Finding the biaxial strain in the (0001) plane that gives Al2AsP (R3m) a target maximum zone-centre phonon frequency without LO shift

At which biaxial strain in the (0001) plane does the maximum zone-centre phonon frequency without LO shift of Al2AsP (R3m) reach 414.51 cm⁻¹, within 0.40 cm⁻¹? We answer this with PBEsol calculations in VASP 6.6.1. Our choice is restricted to -1, -0.5, 0, +0.5 and +1 %, because these are the only settings at which a run can be done.

At 0 %, the starting point, the result is 416.34 cm⁻¹. Too high. With only one point we do not yet know which way to move, so we run at −0.5 % and get 418.21 cm⁻¹.

The linear estimate from the two latest results is about +0.49 %. The closest setting to that is +0.5 %, which gives 414.63 cm⁻¹. With 414.63 cm⁻¹ at +0.5 %, we are within range of 414.51 cm⁻¹, and the search ends after three runs.